Among 10 crystals that contain antimony, we look for a degree of spin polarisation near the Fermi level of 31 %, within 3 %. Calculations with PBEsol in Quantum ESPRESSO 7.5 handle one candidate at a time. Earlier calculations already give the mean nearest-neighbour distance of each candidate. The table below lists them.

```
candidate      structure  mean nearest-neighbour distance (Å)
FePd6Sb           P4/mmm                                2.723
MnPtSb          P4_2/mmc                                2.692
La2CoCuSb4         P-4m2                                2.871
MnCoSb4             P2/m                                2.538
VMnSb2             P-3m1                                2.673
MnPd2Sb          Heusler                                2.758
MnAlSbS              R3m                                2.425
CrPdSb2            P-3m1                                2.727
MnNiSb      half-Heusler                                2.520
Ba2VSbO6           Fm-3m                                2.185
```

Among crystals that contain antimony, a larger mean nearest-neighbour distance usually goes with a lower degree of spin polarisation near the Fermi level. The search uses this as a guide.

Starting with MnAlSbS, we get 67 %. This is above the target. A candidate with a larger mean nearest-neighbour distance should help, and VMnSb2 has one, at 2.673 Å. Its result is 30 %. This crystal is the one the search was looking for.